# Finding the biaxial strain in the (110) plane that gives GaIn3N4 (P-43m) a target volume per atom

At which biaxial strain in the (110) plane does the volume per atom of GaIn3N4 (P-43m) reach 15.07 Å³, within 0.04 Å³? Calculations with PET-OMat-S+D3(BJ) in UPET answer this. We are restricted to runs at 0, +1.2, +2.4 and +3.6 %.

Starting at 0 %, we obtain 14.59 Å³. The value so far is too low. Since stretching a crystal usually gives it more volume, the next setting to try is +2.4 %, which gives 15.08 Å³. No more runs are needed, since this result is within the tolerance of the target.